At what biaxial strain in its plane does the film height of InSe (single layer) come to 5.254 Å, within 0.006 Å? To find out, calculations were run with PBE in VASP 6.6.1. Calculations are available only at the settings 0, +1, +2 and +3 %.

The first run, at 0 %, gives 5.380 Å. First run: extreme setting, value too high. Only the settings on one side remain, so +2 % comes next. Result: 5.295 Å.

The last two results, joined by a straight line, point to about +3.0 %. Since the nearest available setting is +3 %, the next run is made there. It gives 5.253 Å. This is close enough to the target of 5.254 Å, and the search stops.